### Choice of the strain along [010] under uniaxial stress for a given band gap of Sc2In2P3F3 (C2)

The aim is to find the strain along [010] under uniaxial stress at which Sc2In2P3F3 (C2) has a band gap of 1.289 eV, to within 0.005 eV. Calculations use HSE06 in VASP 6.6.1. Calculations can be done at -3, -1.5, 0, +1.5 and +3 % only.

We start at 0 %. The result is 1.212 eV. This is too low. One run does not show which way to go, so a second run is made at -1.5 %. It gives 1.193 eV. The step increased the distance to the target. A run at +3 %, in the other direction, gives 1.286 eV. The result meets the target of 1.289 eV within the tolerance. The search ends after three runs.